Which isotropic strain gives HgI2 (2H-MoS2 type) a shortest interatomic distance of 3.003 Å? A deviation of up to 0.007 Å is accepted. The shortest interatomic distance is calculated with PBE+D3(BJ) in the unnamed plane-wave code. Runs are possible only at -4.21, 0, +1.4 and +4.21 %.

At +4.21 %, the result is 3.142 Å.
The result is too high, and stretching the lattice lengthens the bonds. So +1.4 % is the next setting. It yields 3.096 Å.
A straight line through the last two results points to -4.3 %. The nearest setting we can use is -4.21 %. It gives 3.003 Å.
The target is met at -4.21 %, with 3.003 Å. That took three runs in total.